# Crystals that contain oxygen: looking for a chosen density

Using LDA in SIESTA 5.4.2, we go through 9 crystals that contain oxygen one by one, looking for a density of 6.180 g/cm³ within 0.200 g/cm³.

For every candidate, the mean atomic mass is known in advance. Here they are:

| candidate | structure | mean atomic mass (u) |
|---|---|---|
| Zn3SnO4 | P3m1 | 47 |
| NbVIr2O8 | Imm2 | 55 |
| Ba2HfTiO6 | Fm-3m | 60 |
| Sr2ZrRuO6 | P4/mcc | 46 |
| SnPbO2 | Pma2 | 89 |
| MoPbO4 | I4_1/a | 61 |
| MgSnO2 | P4mm | 44 |
| TaNbO4 | Pmmm | 56 |
| TiSO | P-4m2 | 32 |

In earlier results for crystals that contain oxygen, the ones whose mean atomic mass is higher mostly have a density that is higher, so the mean atomic mass is a useful guide here.

To start, we calculate TiSO and get 3.235 g/cm³.

Below the target. TaNbO4 has a higher mean atomic mass, 56 u, and gives 8.191 g/cm³.

Drawing a straight line through the last two points, the target should sit at a mean atomic mass near 46 u. The closest remaining candidate is Sr2ZrRuO6 at 46 u, which gives 6.166 g/cm³.

That fits the target of 6.180 g/cm³, so this crystal is the answer.